We want to find the biaxial strain in the (001) plane at which TiMoTe4 (P4/mmm) has a mean nearest-neighbour distance of 2.9260 Å, give or take 0.0020 Å. To find it, we run SevenNet-0 calculations in SevenNet 0.13.0. The available settings are limited to -1.5, -0.75, 0, +0.75 and +1.5 %.

We start at 0 % and get 2.9198 Å. Our current value is too low, and stretching a crystal usually moves its atoms apart. The search therefore moves to +1.5 %, which gives 2.9347 Å. The last two runs, joined by a straight line, put the target at roughly +0.62 %. At +0.75 %, the closest setting to that, the result is 2.9272 Å. This lies within the tolerance around the target of 2.9260 Å, and the search stops after three runs.